Calculations with PBEsol+D3 in PySCF 2.15.1 are used to find the biaxial strain in the (001) plane that gives SiC (zinc blende) a band gap of 0.924 eV, with a tolerance of 0.050 eV. Before the calculations, the structures were relaxed using PBEsol. Runs are available at 0, +1.5, +3 and +4.5 % and at no intermediate or further settings.

A first run at 0 % results in 1.271 eV. The first run used a setting at one end of the available range, and the result was too high. Only settings on one side are therefore left, and +3 % was run next. It gave 0.792 eV.

A straight line through the last two runs reaches the target at about +2.2 %. The nearest available setting is +1.5 %, which gives 1.023 eV. Neither +1.5 % nor +3 % gives a result within the tolerance, although 0.924 eV lies between the two, and no setting lies between them. Of the two, +1.5 % is closer, with 1.023 eV. A linear estimate puts the target at about +2.1 %.